The search covers 13 films with (100) faces, with an ionisation energy of 6.566 eV, within 0.100 eV, as the aim. One candidate at a time is calculated with r2SCAN in VASP. The crystal structures had been relaxed beforehand with PBE. For each candidate the band gap is known from earlier calculations and appears in the following table.

| candidate | crystal structure | film | band gap (eV) |
|---|---|---|---|
| BaZnPF(100) | P4/nmm | 6.3 Å | 1.04 |
| LaVO4(100) | I4_1/amd | 3.8 Å | 3.78 |
| NaAlGe(100) | P4/nmm | 4.2 Å | 0.29 |
| YSc5N6(100) | C2/m | 6.9 Å | 0.60 |
| SiSn(100) | Pmm2 | 14.9 Å, H-capped | 0.94 |
| MgSiN2(100) | Pna2_1 | 13.3 Å | 2.63 |
| BaFe2P2O8(100) | P-1 | 12.1 Å | 0.35 |
| In2Se3(100) | Imm2 | 10.4 Å | 1.45 |
| Cd3TeSeS(100) | Imm2 | 4.4 Å | 1.97 |
| ZrO2(100) | P4_2/nmc | 3.6 Å | 4.06 |
| Cd3Hg2Te4Se(100) | I-4m2 | 7.0 Å | 1.26 |
| Mg4ZnS5(100) | C2/m | 21.2 Å | 1.73 |
| GeSnO4(100) | Pmn2_1 | 9.3 Å | 0.78 |

The choice is guided by earlier results for films with (100) faces, in which the ionisation energy is mostly higher where the band gap is larger.

The search starts with In2Se3(100), which gives 5.922 eV.

The result is too low, which points to a larger band gap. The next candidate is therefore Mg4ZnS5(100), with a band gap of 1.73 eV, and it gives 5.203 eV.

For Mg4ZnS5(100), the result departs from the target despite the rule of thumb. The band gap is evidently not the only factor, and the search proceeds. Since the result is too low, MgSiN2(100) is taken next, with its larger band gap of 2.63 eV. It gives 4.973 eV.

Against expectation from the band gap, the result for MgSiN2(100) lies further from the target. Further candidates follow. Since the result is too low, ZrO2(100) is taken next, with its larger band gap of 4.06 eV. It gives 6.558 eV.

This crystal is therefore the one sought, found after four runs.